Calculations with PBEsol, performed in VASP 6.6.1, were used to establish at which biaxial strain in the (100) plane the mean nearest-neighbour distance of NiPtSiGe (Pm) came to 2.369 Å within a tolerance of 0.002 Å. Only the settings -2, -1, 0, +1 and +2 % were accessible to the calculations.

The first run, at 0 %, gave 2.355 Å. The current value was too low, and because stretching a crystal usually moves its atoms apart, the search turned to the side this implied. At +1 % the result was 2.363 Å. A linear estimate put the target at approximately +1.8 %. The closest setting that could be used was +2 %, where the result was 2.369 Å. This met the target of 2.369 Å within the tolerance, and no further runs were made.

All runs from the preceding account are collected in the table below, in chronological order.

| strain (%) | mean nearest-neighbour distance (Å) |
|---|---|
| 0 | 2.355 |
| 1 | 2.363 |
| 2 | 2.369 |